Biaxial strain in the (001) plane as a route to a target density in Fe2Co3Ni3 (P4mm)

Which biaxial strain in the (001) plane gives Fe2Co3Ni3 (P4mm) a density of 8.576 g/cm³, within 0.001 g/cm³, is determined here by calculations with EAM in LAMMPS. Runs could be performed at -3, -1.5, 0, +1.5 and +3 % and at no other settings.

Starting at 0 %, the value obtained is 8.627 g/cm³.

The value so far was too high. Since stretching a crystal usually lowers its density, the next run moved to +3 %, which gave 8.576 g/cm³.

The result falls within the tolerance, which concluded the search.